# Which of the crystals of three elements has the effective electron mass we need

The question was which of 11 crystals of three elements has an effective electron mass of 0.280 mₑ, to within 0.020 mₑ. I calculated the effective electron mass for one candidate at a time with LDA in VASP 6.6.1. The crystal structures themselves come from an earlier relaxation with PBE.

The table below gives the minimum direct gap for each candidate, taken from earlier calculations.

| candidate | minimum direct gap (eV) |
|---|---|
| Zr4HfO10 (I4/m) | 3.509 |
| ScInN2 (R-3m) | 1.360 |
| Si3SnO8 (Fmm2) | 3.263 |
| AlPO4 (P3_121) | 5.455 |
| Al2CS (P3m1) | 2.150 |
| MgBe3O4 (P3m1) | 4.581 |
| Na5LiS6 (Amm2) | 1.499 |
| Sn3Se2O4 (C2) | 0.736 |
| K5AgS3 (P-62m) | 1.028 |
| RbAu2Br3 (Cmcm) | 1.266 |
| RbGeI3 (P2_1/m) | 2.460 |

Among crystals of three elements, a larger minimum direct gap usually goes with a larger effective electron mass, at least in earlier results. That steered which candidates I picked.

For ScInN2, the first candidate, the effective electron mass came out as 0.386 mₑ. Being above the target, this pointed towards a smaller minimum direct gap, so I took Sn3Se2O4 next, with a minimum direct gap of 0.736 eV, and got 0.254 mₑ. Fitting a straight line to the last two results gives a minimum direct gap of 0.859 eV or so for the target. Among the rest, K5AgS3 is closest at 1.028 eV, and its value came to 0.278 mₑ. So this is the crystal in question, and the search ended after three runs.